Which strain along [001] under uniaxial stress brings the minimum direct gap of ZrHfO4 (P-4m2) to 4.245 eV, within 0.008 eV, was established by successive AM05 calculations with VASP 6.6.1. Only the settings -1.5, -1, -0.5 and 0 % can be examined, as the runs are restricted to these values.

At 0 %, the initial run yields 4.340 eV. With the first run placed at one end of the range of settings and its result too high, the remaining candidates all lay on one side, and the following run, at −0.5 %, gave 4.303 eV. A linear estimate based on the two most recent runs places the target near −1.28 %, so the next calculation is made at −1.5 %, the closest available setting. It yields 4.176 eV. The straight line connecting the two latest results crosses the target at about −0.96 %, and the nearest available choice, −1 %, gives 4.240 eV. This lies within the tolerance, and the search ended there.